The mean nearest-neighbour distance of VCr4CuS8 (F-43m) should come to 2.3117 Å, give or take 0.0020 Å. We vary the biaxial strain in the (001) plane and compute the mean nearest-neighbour distance with PBE in VASP 6.6.1. The search is limited to -3, -1.5, 0, +1.5 and +3 %. Runs at other settings are not possible.

A first calculation at 0 % returns 2.3259 Å. The current value is too high, and stretching a crystal usually moves its atoms apart. We therefore try -1.5 % and get 2.3125 Å. This lies within the tolerance of the target. The search took two runs.